We want to know at what pressure the lattice parameter a of MgS (rock salt) comes to 5.173 Å, give or take 0.010 Å. To find out, we run PBEsol in VASP. You can pick from 0, 3, 6, 9 and 12 GPa, and no other settings are possible for the runs.

The first run, at 9 GPa, gives 5.019 Å. It helps to remember that pressure usually shortens the lattice parameters. Our value is too low, so 6 GPa is the next setting on the right side, and it gives 5.065 Å. Drawing a straight line through the last two results, the target lies near -1.0 GPa. The nearest available setting, 0 GPa, gives 5.178 Å. This is within the tolerance of the target, so the search stops here.